At which share of Ge replaced by Si does the volume per atom of Ge2CO2 (I-4m2) reach 11.1 Å³, within 0.1 Å³? Calculations with PBE+D3(BJ) in VASP answer this. We can run at 0, 25, 50, 75 and 100 %. No other settings are possible.

At 50 %, the first run yields 11.4 Å³. This is too high. One run does not show which way to go. A second run at 25 % gives 11.8 Å³.

Drawing a straight line through the last two results gives about 69 %. The nearest setting we can use is 75 %. There the value is 11.1 Å³. The result lies within the tolerance. No further runs are needed.